**A crystal with a chosen band gap on the k-point mesh among crystals of space group P6_3/mmc that contain fluorine**

Finding which of the 15 crystals of space group P6_3/mmc that contain fluorine has a band gap on the k-point mesh of 3.92 eV, within 0.20 eV, meant calculating the candidates one after the other, which I did with PBE+U in VASP 6.6.1. A gap below 0.1 eV counts as zero.

Earlier calculations give the volume per atom for every candidate, and I have collected these in the following table.

| candidate | volume per atom (Å³) |
|---|---|
| RbK2Mn3F9 | 16.29 |
| Cs3Co2F9 | 19.21 |
| Rb3Mn2F9 | 17.65 |
| Cs2KV2F9 | 18.87 |
| CsRb2Mn2F9 | 18.50 |
| Cs3ZnFe2F9 | 16.81 |
| Rb3Ni2F9 | 16.73 |
| Rb3Co2F9 | 16.94 |
| Cs2KNi2F9 | 17.81 |
| Cs2KMn2F9 | 18.75 |
| CsK2V2F9 | 17.84 |
| K3Co2F9 | 15.38 |
| RbK2Ni3F9 | 14.19 |
| Rb3Mg2FeF9 | 15.11 |
| CsMnF3 | 17.75 |

Since earlier results for crystals of space group P6_3/mmc that contain fluorine show that a larger volume per atom mostly comes with a smaller band gap on the k-point mesh, I let this guide the choice.

My first choice was CsRb2Mn2F9, and its band gap on the k-point mesh turned out to be 0.15 eV.

That is too low, so next I took a crystal with a smaller volume per atom: K3Co2F9, whose volume per atom is 15.38 Å³. It gave 1.83 eV.

To bring the value up, the next candidate needed a smaller volume per atom, so I took RbK2Ni3F9 (14.19 Å³), which gave 5.75 eV.

A straight line through the last two results puts the target at a volume per atom of about 14.75 Å³. Of the crystals left, Rb3Mg2FeF9 comes nearest, at 15.11 Å³, and it gave 4.11 eV.

That matches 3.92 eV, so this crystal is the one the search was after.